Our target is a band gap of 0.681 eV for AlGaIn2As2P2 (Pmm2), with a tolerance of 0.005 eV. The quantity to vary is the shear strain between [100] and [010]. Calculations are done with LDA in VASP 6.6.1. The allowed settings are 0, +1.5, +3 and +4.5 %, and no others.

We begin at 0 %. The result is 0.752 eV. The first setting lies at the end of the range. Its value is too high. So the search continues on the one side that is left, with +1.5 %. This gives 0.718 eV. The linear estimate is +3.1 %. Of the available settings, +3 % is nearest. It yields 0.680 eV. The result agrees with the target 0.681 eV within the tolerance. We stop after three runs.